A crystal with an ionisation energy of 5.57 eV, within 0.20 eV, was sought among 13 single layers. The ionisation energy was calculated for one candidate after another with r2SCAN+rVV10 in VASP 6.6.1. The calculations were done on structures that had previously been relaxed with r2SCAN+D3(BJ).

The band gap of each candidate is known from earlier calculations and is listed below.

```
candidate,band gap (eV)
As2Se3,0.853
ZrHf3Se3S5,1.059
Zr3Se2S4,1.253
HfTeSe,0.224
As,1.015
Ga2SeS,2.661
LaIO,3.937
SnF4,5.074
SrBiS2F,1.110
CrGeTe3,0.682
MoSeS,1.688
PbF4,3.328
WS2,1.969
```

Among single layers, earlier results indicate that the ionisation energy is mostly higher where the band gap is larger. This served as a guide in the search. The search was started with As, which gave 4.89 eV. Too low a result was obtained, and the next candidate, Zr3Se2S4, was picked for its larger band gap of 1.253 eV. Its result is 6.48 eV. The result exceeded the target, and ZrHf3Se3S5, whose band gap was 1.059 eV, was chosen for its smaller band gap. It gave 6.24 eV. No crystal meeting the criteria was identified in three runs. A band gap in the range 1.015 eV to 1.059 eV is indicated by the results and by the rule used for the search, but no candidate that has not yet been tried lies in that range. The best result, 6.24 eV, was obtained for ZrHf3Se3S5.